This section reports on a search among 10 crystals of space group P4mm that contain platinum for one with a net spin moment per atom of 0.6 μB, with a tolerance of 0.1 μB. Each candidate is calculated in turn with WC in FLEUR. The structures used here were relaxed beforehand with PBE. For each candidate, the density of states near the Fermi level has been determined in earlier calculations. These values are as follows.

| candidate | DOS within 0.2 eV of the Fermi level (states/eV per atom) |
|---|---|
| CoNiCuPt | 1.015 |
| TiCoCuPt | 0.455 |
| TaFeNiPt | 0.956 |
| CoNiPdPt | 1.175 |
| FeNiPtMo | 0.842 |
| Cd3CoAgPt3 | 0.801 |
| FeNiPtW | 0.820 |
| MnCoNiPt | 1.449 |
| CrFeNiPt | 0.982 |
| MnFeCo3Pt3 | 1.031 |

For crystals of space group P4mm that contain platinum, a higher density of states near the Fermi level has mostly been accompanied by a larger net spin moment per atom in earlier results. This relation is used to direct the search.

The first candidate is MnFeCo3Pt3, whose net spin moment per atom comes out as 1.5 μB.

Since the value exceeds the target, the next candidate was chosen with a lower density of states near the Fermi level. This is TiCoCuPt, at 0.455 states/eV per atom, and the result was 0.1 μB.

Since the value falls short of the target, the next candidate was chosen with a higher density of states near the Fermi level. This is Cd3CoAgPt3, at 0.801 states/eV per atom, and the result was 0.2 μB.

The result lies below the target. Accordingly, CoNiCuPt was selected, whose density of states near the Fermi level of 1.015 states/eV per atom is higher. Its calculation yielded 0.6 μB.

This crystal is therefore the one sought, and the search is concluded after four runs.